Which of 12 crystals that contain germanium has a band gap of 7.267 eV, within 0.200 eV, is determined by calculating the band gap of one candidate at a time with r2SCAN0 in VASP. Geometries were taken from a prior relaxation with PBEsol. For each candidate, the mean atomic mass is known in advance. The values are as follows.

```
candidate    structure  mean atomic mass (u)
Sc2GeTe2Se2         C2                    82
TiGeO4           F-43m                    31
TiGeO4          P2_1/c                    31
Si3Ge3N8            Pm                    30
Hf2GeO6             C2                    58
Na2ZnGeO4         Pmm2                    31
Cd2GeSnO6           R3                    51
Sc2GeTe2Se2         P1                    82
GeSeS               Pc                    61
Si3GeO8           Immm                    24
Hf2ZnGeO6           R3                    59
Na2MgGeO4         Pmm2                    26
```

For crystals that contain germanium, earlier results indicate that the band gap is mostly smaller where the mean atomic mass is higher. This trend is used to select the next candidate.

The first candidate is GeSeS, with a calculated band gap of 3.664 eV.

The result is too low. The next candidate therefore has a lower mean atomic mass: Na2MgGeO4, at 26 u, which gives 2.881 eV.

The result for Na2MgGeO4 moved away from the target, contrary to the rule of thumb, so the mean atomic mass alone does not determine the outcome. The search continues. With the value too low, the next choice is Si3GeO8, whose mean atomic mass of 24 u is lower. The calculation gives 7.261 eV.

This meets the target within the tolerance, and the crystal sought is thus identified.